At what share of Se replaced by S is the mean nearest-neighbour distance of WSe2 (single layer) equal to 2.3928 Å, within 0.0060 Å? We settle this with Stillinger-Weber calculations in LAMMPS. Keep in mind that the runs are limited to 0, 16.7, 50, 83.3 and 100 %.

A first run at 16.7 % comes out at 2.4674 Å. The value is too high, and one run alone does not show the direction, so we add a run at 0 %. Result: 2.5116 Å. Drawing a straight line through the last two results, we expect the target at about 45 %. At 50 %, the nearest setting we can use, the result is 2.4379 Å. The last two runs, joined by a straight line, point to roughly 81 %. We take 83.3 %, the nearest option, which gives 2.4033 Å. Going by a straight line through the two latest runs, the target sits at about 93 %. We run at 100 % and obtain 2.3893 Å. This lands close enough to 2.3928 Å, and we stop.

All runs so far, listed in the order they were done:

| share replaced (%) | mean nearest-neighbour distance (Å) |
|---|---|
| 16.7 | 2.4674 |
| 0 | 2.5116 |
| 50 | 2.4379 |
| 83.3 | 2.4033 |
| 100 | 2.3893 |